Our question: at what strain along [010] under uniaxial stress does the Fermi velocity of FeNiB2 (Amm2) reach 3.109 ×10⁵ m/s, within 0.010 ×10⁵ m/s? We answer it with PBEsol calculations in the unnamed plane-wave code. Runs are possible at -2, -1, 0, +1 and +2 %, and at no other setting.

First try: 0 %. This gives 2.971 ×10⁵ m/s. Too low. We need a second point to see which way the value moves. At -1 % it is 2.892 ×10⁵ m/s. A linear estimate gives about +1.7 %. We pick +2 %, the closest available setting. The run gives 3.104 ×10⁵ m/s. That meets the tolerance. No further runs are needed.

Here is the full list of runs. The order is the order of calculation.

\begin{tabular}{lr}
\hline
strain (\%) & mean Fermi velocity (×10⁵ m/s) \\
\hline
0 & 2.971 \\
-1 & 2.892 \\
2 & 3.104 \\
\hline
\end{tabular}